This entry searches 9 crystals that contain selenium for one with a minimum direct gap of 1.5 eV, within 0.1 eV. Each candidate is calculated in turn with SCAN in VASP. The structures used here come from an earlier relaxation with r2SCAN.

The table below gives the known mean atomic mass for each candidate.

```
candidate              mean atomic mass (u)
BaMoSe4 (I4_1/a)                      91.53
FeSe2 (Pnnm)                          71.26
LiInSe2 (I-42d)                       69.93
Cd3SeS2 (Cm)                          80.05
MgPb2TeSe2 (I4/mmm)                  120.71
TlSe (I4/mcm)                        141.68
Zn5TeSeS3 (Imm2)                      62.97
RbNaSe (half-Heusler)                 62.48
Sc2GeTe2Se2 (I-4m2)                   82.24
```

Among crystals that contain selenium, a higher mean atomic mass has mostly gone with a smaller minimum direct gap in earlier results. That is a useful guide for picking the next candidate.

The first crystal calculated is Cd3SeS2. Its minimum direct gap is 1.2 eV.

Too low. Moving to a lower mean atomic mass, the next choice is Zn5TeSeS3 (62.97 u), which yields 1.6 eV.

That matches 1.5 eV within the tolerance, so this crystal is the one sought, found after two runs.